### Finding the strain along [0001] under uniaxial stress at which Si2Ge (P3m1) attains a chosen maximum zone-centre phonon frequency without LO shift

I sought the strain along [0001] under uniaxial stress at which the maximum zone-centre phonon frequency without LO shift of Si2Ge (P3m1) reaches 523.09 cm⁻¹ within 0.90 cm⁻¹, using Tersoff calculations in LAMMPS 22 Jul 2025. Calculations can be carried out only at the following settings: -3, -2, -1 and 0 %.

The first run, at 0 %, gave 512.92 cm⁻¹. My first run, at an end of the range of settings, fell short of the target. With every remaining setting on one side of it, I continued with -1 % and obtained 515.95 cm⁻¹. From a linear estimate through the last two points, the target should lie at roughly -3.4 %. I chose -3 % as the nearest available setting, which gave 530.80 cm⁻¹. A straight line through the last two runs reaches the target at about -2.0 %. The nearest available setting is -2 %, which gave 523.44 cm⁻¹. With this value inside the tolerance, I stopped the search after four runs in total.